**Which of the crystals of space group F-43m came closest to the wanted density**

In this example we had 10 crystals of space group F-43m and wanted to find one with a density of 8.9 g/cm³, within 0.3 g/cm³. We calculated the density with SCAN in GPAW, one candidate at a time.

Before starting, we collected the known mean atomic mass of each candidate in a table.

\begin{tabular}{lr}
\hline
candidate & mean atomic mass (u) \\
\hline
ZrSiO4 & 31 \\
Li2GaPd & 48 \\
Cu2AuBi & 133 \\
TiAlIrRu & 92 \\
Cu2AgSb & 89 \\
MgZrInIr & 106 \\
Cu2AuSn & 111 \\
Li2AlPd & 37 \\
TiAlAgIr & 94 \\
Li2InPd & 59 \\
\hline
\end{tabular}

Among crystals of space group F-43m, a higher mean atomic mass had mostly gone together with a higher density in earlier results. This pattern helped us decide which candidate to try. Our first calculation was for Li2AlPd, which gave 4.5 g/cm³. Since the value was too low, the next candidate needed a higher mean atomic mass. We took TiAlIrRu (92 u), which gave 11.1 g/cm³. Too high. We moved to a crystal with a lower mean atomic mass and chose Li2InPd, at 59 u. Its result was 6.2 g/cm³. A straight line through the last two results gave about 77 u for the mean atomic mass we needed. The closest candidate still available was Cu2AgSb, at 89 u, and it gave 9.0 g/cm³. This was the crystal we had been looking for, so the search stopped here.